# Lattice parameter a of Cs2AgBiBr6 (Fm-3m) as a function of pressure

For Cs2AgBiBr6 (Fm-3m), the pressure is sought at which the lattice parameter a equals 10.798 Å within 0.020 Å. All runs use PBEsol in VASP. The data cover the settings 0, 1.5, 3 and 4.5 GPa and no others.

The first run, at 3 GPa, gives 10.865 Å.

So far the result is too high, and pressure usually shortens the lattice parameters. The search therefore moves to 4.5 GPa, which gives 10.747 Å. Between 3 GPa and 4.5 GPa, which are neighbours among the available settings, the result passes through 10.798 Å, yet neither run lands within the tolerance. The search ends with 4.5 GPa as the closest, at 10.747 Å. Interpolating linearly gives about 3.9 GPa.